# Finding a crystal with a chosen density among crystals of space group R3m

The task is to pick from 11 crystals of space group R3m the one whose density comes within 0.20 g/cm³ of 4.74 g/cm³. Calculations with rev-vdW-DF2 in CP2K are run for one candidate at a time. Each candidate is listed below together with its mean atomic mass, which is known beforehand.

```json
[
  {"candidate": "GaInSbAs", "mean atomic mass (u)": 95.3},
  {"candidate": "Y2Pt2BiSb", "mean atomic mass (u)": 149.8},
  {"candidate": "ZrSeS", "mean atomic mass (u)": 67.4},
  {"candidate": "Sb2Te2S", "mean atomic mass (u)": 106.2},
  {"candidate": "TaSe2", "mean atomic mass (u)": 113.0},
  {"candidate": "As2Te2S", "mean atomic mass (u)": 87.4},
  {"candidate": "SnPb4Te4Se", "mean atomic mass (u)": 153.7},
  {"candidate": "Ge4Se3S", "mean atomic mass (u)": 69.9},
  {"candidate": "Bi2Te2S", "mean atomic mass (u)": 141.0},
  {"candidate": "TaAsCl", "mean atomic mass (u)": 97.1},
  {"candidate": "AlInP2", "mean atomic mass (u)": 50.9}
]
```

The search is guided by a trend seen in earlier results for crystals of space group R3m. In these, the ones with a higher mean atomic mass mostly have a higher density as well.

The first candidate is AlInP2, and its density comes out as 3.61 g/cm³.

The value lies below the target, so the next candidate should have a higher mean atomic mass. We take Ge4Se3S, with 69.9 u, and obtain 4.97 g/cm³.

If the last two results are joined by a straight line, the target falls at a mean atomic mass of about 66.7 u. The remaining candidate closest to this is ZrSeS, with 67.4 u, and we find 4.60 g/cm³.

This is the crystal we were looking for, and it took three runs to find it.